To identify which of 10 crystals of space group P4/mmm has a density of 14.70 g/cm³ within 0.20 g/cm³, we calculate the candidates one at a time with PBEsol in GPAW 26.7.0. For every candidate, the mean atomic mass is already known and appears in the following table.

```
candidate	mean atomic mass (u)
CsZn4AsP2	66.4
WMo	139.9
InAuSn2	137.3
Cd2TeS	96.1
ZrHfSiC	77.5
CaLaSn6	111.4
Al3Pt	69.0
Cd2SO	68.2
Al3Cu	36.1
Zr3TiN4	47.2
```

In earlier results for crystals of space group P4/mmm, the density is mostly higher where the mean atomic mass is higher. This guides which candidate we examine next.

1. Starting with ZrHfSiC, we find a density of 8.18 g/cm³.
2. The value falls short of the target, and we choose WMo, whose mean atomic mass is higher at 139.9 u. It gives 14.66 g/cm³.

This crystal therefore matches the target of 14.70 g/cm³, and the search stops after two runs.